The aim is to find, among 11 sheets that contain hafnium, one whose ionisation energy comes to 6.478 eV, within 0.030 eV. I ran HSE06@PBE in GPAW for one candidate at a time. Before these calculations, the crystal structures were relaxed with PBE+D3(BJ).

Here are the candidates with their band gap, as found in earlier calculations:

```
candidate           form  band gap (eV)
HfSn2Se6        2 layers           0.91
Zr2HfSe6    single layer           1.22
Hf4Se3S5        3 layers           1.56
Hf4PtSe2S8  single layer           1.61
Hf3SeS5     single layer           1.84
HfSe2           5 layers           1.13
HfS3            2 layers           2.02
ZrHf2SeS5       2 layers           1.72
HfO2        single layer           6.72
ZrHfSeS3    single layer           1.71
HfSnSe4         2 layers           1.23
```

Among sheets that contain hafnium, the earlier calculations mostly pair a larger band gap with a higher ionisation energy. I applied this rule only to sheets that contain hafnium when choosing the next candidate.

The search began with HfSn2Se6, which gave an ionisation energy of 6.270 eV.

That is too low, so I moved to a crystal with a larger band gap: HfSnSe4, at 1.23 eV. It gave 6.190 eV.

Against the rule of thumb, HfSnSe4 took the value further from the target. The band gap evidently does not decide everything, but I continued the search. To bring the value up, I turned to a crystal with a larger band gap. That was ZrHf2SeS5, at 1.72 eV, which gave 6.554 eV.

Following a straight line through the last two results leads to a band gap of about 1.62 eV. I ran Hf4PtSe2S8, the nearest remaining candidate at 1.61 eV, and obtained 6.320 eV.

Since the result was too low, the next candidate needed a larger band gap. I chose ZrHfSeS3, with 1.71 eV, and got 6.495 eV.

That matches the target of 6.478 eV within the tolerance, which makes this crystal the one sought. The search took five runs.